## Transverse speed of sound of HfN (rock salt) as a function of pressure

This section finds, by PBEsol calculations in VASP 6.6.1, the pressure at which the transverse speed of sound of HfN (rock salt) comes within 0.006 km/s of 3.546 km/s. Calculations are available only at 0, 3, 6 and 12 GPa.

At 0 GPa, the calculation yields 3.496 km/s. Run 1 was placed at a boundary setting and returned a value below the target. All remaining candidates lie on one side of it. The next run, at 6 GPa, returned 3.556 km/s. Runs at 0 GPa and 6 GPa enclose the target. The intermediate setting 3 GPa gives 3.527 km/s. Neither 3 GPa nor 6 GPa gives a result within the tolerance, although the target 3.546 km/s lies between their results and no setting lies between them. The better of the two is 6 GPa, at 3.556 km/s. The linear estimate for the target is about 5.0 GPa.